The question is which strain along [1-100] under uniaxial stress gives MgZn5O6 (P3m1) a uniaxial stress of 1.1 GPa, allowing a deviation of 0.2 GPa. I answer it with UPET 0.3.1, at the PET-MAD-S 1.6 level. For this question I am restricted to runs at -2, -1, +1 and +2 %.

A first calculation at -1 % yields -1.3 GPa. So far the result is too low. It is known that more stretching needs more tensile stress. This points me to +1 %, and that run gives 1.2 GPa. This meets the target of 1.1 GPa within the tolerance, so no further run is needed. Interpolation between the runs puts exactly 1.1 GPa at about +0.92 %.